**Target density of HfSiSnO6 (P2): scan over pressure**

The task was to find the pressure at which the density of HfSiSnO6 (P2) reached 4.171 g/cm³, within 0.010 g/cm³. This was answered with calculations using PBEsol in the unnamed plane-wave code. Calculations were possible only at 0, 1.5, 3 and 4.5 GPa, so the search was restricted to these settings.

The search began with a run at 0 GPa and a result of 3.889 g/cm³. So far the value had been too low. It is established that pressure raises the density, so 3 GPa was chosen for the next run, and it gave 4.056 g/cm³. From the last two runs, a linear estimate placed the target near 5.1 GPa. We used the closest available setting, 4.5 GPa, and obtained 4.165 g/cm³. That result was close enough to 4.171 g/cm³, so the search stopped after three runs.